### Selection from crystals of space group Cm that contain oxygen by density

From 14 crystals of space group Cm that contain oxygen, a crystal with a density of 5.980 g/cm³, within 0.100 g/cm³, is to be found. Candidates are calculated singly with PBE in Quantum ESPRESSO. The following table gives the mean atomic mass of each candidate, known in advance.

```
candidate     mean atomic mass (u)
MgZnCd2Co2O6                  44.0
Mg2Zn2CdO5                    37.2
VMn2PO7                       27.6
Y2ScNbO7                      38.9
AlGa2InO6                     37.7
ScGa2InO6                     39.5
Ba3PbS2O10                    52.7
TiSiN2O                       24.0
HfW2SnO10                     58.9
ZnGeSn2O4                     54.9
Zn2Al3GaO8                    29.2
Zr2HfGeO8                     46.8
MgSiO3                        20.1
MgCuO2                        30.0
```

The choice is guided by a trend seen in earlier results for crystals of space group Cm that contain oxygen: the mean atomic mass and the density mostly rise together.

TiSiN2O is calculated first, giving 2.989 g/cm³. Too low. A higher mean atomic mass is chosen next, that of ZnGeSn2O4 (54.9 u), which yields 5.343 g/cm³. Since the value is too low, HfW2SnO10 is calculated next for its higher mean atomic mass of 58.9 u. The result is 7.025 g/cm³. The search is recorded as unsuccessful after three runs. The mean atomic mass of the wanted crystal should lie between 54.9 u and 58.9 u, as inferred from the results and the rule that guided the search. Among the untried candidates, none has a mean atomic mass in that range. Of the computed crystals, ZnGeSn2O4 came closest, at 5.343 g/cm³.